Which of 9 crystals of four elements has a minimum optical phonon frequency of 47.7 cm⁻¹, to within 1.0 cm⁻¹? To answer this, candidates are calculated one after another with SG4, using VASP. The table below gives the known mean atomic mass for every candidate.

```
candidate   structure  mean atomic mass (u)
ZnCdSeS          Pmm2                  72.2
GaHgSbSe          R3m                 117.8
Ga3CuP2Se2      P-4m2                  61.6
Al4GaAs3N2      I-4m2                  43.0
TlCu2BSe4         I-4                  82.3
GaAgHg2Te4      I-42m                 136.1
AlTlAsP           R3m                  84.3
Ba2HfSe2S2     I4/mmm                  96.5
CuAgPdSn         Pmmm                  99.1
```

Earlier results for crystals of four elements show that those with a higher mean atomic mass mostly have a lower minimum optical phonon frequency, and this guides the choice of candidates.

The first candidate is Ga3CuP2Se2, whose minimum optical phonon frequency comes out as 50.9 cm⁻¹. Because the result is too high, a candidate with a higher mean atomic mass followed, namely TlCu2BSe4 with 82.3 u. The calculated value is 47.3 cm⁻¹. The result matches the target of 47.7 cm⁻¹, so this is the crystal that was looked for.